### Finding a crystal with a set linear thermal expansion coefficient at 300 K among elemental crystals

Question: which of 10 elemental crystals reaches a linear thermal expansion coefficient at 300 K of 8.13 ×10⁻⁶/K, within 0.40 ×10⁻⁶/K? I compute candidates one by one using PBEsol in Quantum ESPRESSO.

Known bulk moduli from earlier calculations, one per candidate:

\begin{tabular}{lrr}
\hline
candidate & structure & bulk modulus (GPa) \\
\hline
Ag & P6\_3/mmc & 121 \\
C & diamond & 449 \\
Ag & fcc & 119 \\
Ru & fcc & 342 \\
Pd & hcp & 203 \\
Ge & P4\_32\_12 & 60 \\
V & bcc & 197 \\
Na & hcp & 8 \\
Ir & fcc & 387 \\
Ag & hcp & 118 \\
\hline
\end{tabular}

Among elemental crystals, a higher bulk modulus has mostly gone with a smaller linear thermal expansion coefficient at 300 K in earlier results. This guides which candidate I try next.

First, Ru: 7.52 ×10⁻⁶/K.

The result is below the target. Next is V, whose bulk modulus is lower at 197 GPa. It gives 7.95 ×10⁻⁶/K.

This crystal fits the requirement. Search complete.